# Ta4MoS8 (P-3m1): strain along [0001] under uniaxial stress required for a target volume per atom

The aim is the strain along [0001] under uniaxial stress that brings the volume per atom of Ta4MoS8 (P-3m1) to 17.39 Å³, within 0.02 Å³. Calculations with PBE+D3(BJ) in VASP 6.6.1 answer this. Runs exist for 0, +0.75, +1.5 and +2.25 % and for no other setting.

At +2.25 %, the first run yields 17.56 Å³. The result is too high. It is known that stretching a crystal usually gives it more volume, which points to +0.75 %. The run at +0.75 % gives 17.32 Å³. From a straight line through the last two results, the target lies at about +1.19 %. We run at +1.5 %, the nearest setting available, and obtain 17.44 Å³. Neither +0.75 % nor +1.5 %, which are neighbours among the available settings, gives a result within tolerance, although the target 17.39 Å³ lies between their results. Of the two, +1.5 % is closer, with 17.44 Å³. A linear estimate places the target at about +1.19 %.